# Finding the pressure at which Zn3CdTe3Se (P3m1) reaches a target lattice parameter c

We look for the pressure that brings the lattice parameter c of Zn3CdTe3Se (P3m1) to 13.85 Å (tolerance 0.02 Å), using PBEsol in the unnamed plane-wave code. Runs are possible only at 0, 1.5, 3 and 4.5 GPa.

A run at 0 GPa opens the search with 14.15 Å. Because pressure usually shortens the lattice parameters, a value that is too high calls for a step toward 3 GPa. That run yields 13.94 Å.

A straight line through the last two results puts the target at roughly 4.3 GPa. At 4.5 GPa, the nearest setting available, the value is 13.85 Å. This meets the target of 13.85 Å within the tolerance, and the search stops.

The following table gives every run, in the order it was made.

| pressure (GPa) | c (Å) |
|---|---|
| 0 | 14.15 |
| 3 | 13.94 |
| 4.5 | 13.85 |